I go through 13 crystals that contain chromium one by one, calculating the density with MACE-MPA-0 in MACE, until one is within 0.200 g/cm³ of 8.767 g/cm³. The mean atomic mass is already known for every candidate:

```
candidate    structure  mean atomic mass (u)
NbCrN2            P3m1                 43.23
CrWN2             P3m1                 65.96
CrFeO3             R3c                 31.17
Ta2CrSi6          C222                 64.71
CrFeO3             R-3                 31.17
Zr2CrN3         I4/mmm                 46.08
Sr2TiCrO6       P4/mmm                 37.11
Ti3Nb2Cr3N8         Pm                 37.34
TiCrSiN            R3m                 35.49
Hf2Ti2CrN5        Imm2                 57.47
NbCrMo            P3m1                 80.28
CrMoB8            C2/m                 23.44
HfCr2CN2        I4/mmm                 53.75
```

I go by a trend from earlier results for crystals that contain chromium: the ones with a higher mean atomic mass mostly also have a higher density. I start with CrFeO3 (R-3): 4.892 g/cm³. The result is too low. Next is Hf2Ti2CrN5, with a mean atomic mass of 57.47 u, which is higher. It gives 9.256 g/cm³. A straight line through the last two results puts the target at a mean atomic mass of about 54.52 u. Of the candidates left, HfCr2CN2 is nearest (53.75 u), and it gives 8.825 g/cm³. This is the crystal I was looking for, and the search ends after three runs.